# Adjustment of the pressure to reach a chosen mean nearest-neighbour distance for SrAgOF (P4/nmm)

The aim here is to find the pressure at which SrAgOF (P4/nmm) has a mean nearest-neighbour distance of 2.438 Å, within 0.003 Å, using PET-OMat-S calculations in UPET 0.3.1. Runs are possible at 0, 2, 4 and 8 GPa and at no other setting.

The search begins with a run at 0 GPa. The result is 2.490 Å. Because pressure usually brings the atoms closer together and the current value is too high, the workflow selects 4 GPa as the next setting. It returns 2.461 Å.

The last two runs, joined by a straight line, point to about 7.2 GPa. Running at the nearest available setting, 8 GPa, gives 2.437 Å. That is within the tolerance of the target value, and no further runs are needed.